## Determination of the share of Zn replaced by Hg that yields a prescribed mean nearest-neighbour distance in ZnCd3S4 (Cm)

The aim is a mean nearest-neighbour distance of 2.523 Å for ZnCd3S4 (Cm), with a tolerance of 0.010 Å. The required share of Zn replaced by Hg is located by a series of r2SCAN calculations in VASP 6.6.1. The settings considered here are restricted to 0, 33.3, 66.7 and 100 %.

An initial run is made at 0 % and results in 2.441 Å. The first calculation used the setting at one end of the range and gave a value below the target. The search was accordingly restricted to the remaining side, where 66.7 % yielded 2.501 Å. From a straight line through the two most recent results, the target is expected at about 91 %. The run is made at 100 %, the nearest available setting, and gives 2.549 Å. No setting was found that meets the target. The results for 66.7 % and 100 %, which are adjacent, enclose 2.523 Å, yet both lie outside the tolerance. The nearest value, 2.501 Å, is obtained with 66.7 %, and a straight line between the two results reaches the target at roughly 82 %.